The target is a volume per atom of 15.486 Å³ for Pt2SiGe (Pmn2_1), within 0.006 Å³. I varied the strain along [010] under uniaxial stress and calculated each setting with PBEsol in VASP 6.6.1. Any run would have to use one of -1.5, -0.75, 0, +0.75 and +1.5 %.

The first run, at -1.5 %, gives 15.466 Å³. The current value is too low. The relevant fact here is that stretching a crystal usually gives it more volume. Following it, the next setting is -0.75 %. That run gives 15.498 Å³. The target of 15.486 Å³ lies between the results for -1.5 % and -0.75 %. These two are neighbouring settings. Neither result is within the tolerance. The closer one is -0.75 %, with 15.498 Å³. A straight line between the two results would reach the target at about -1.03 %.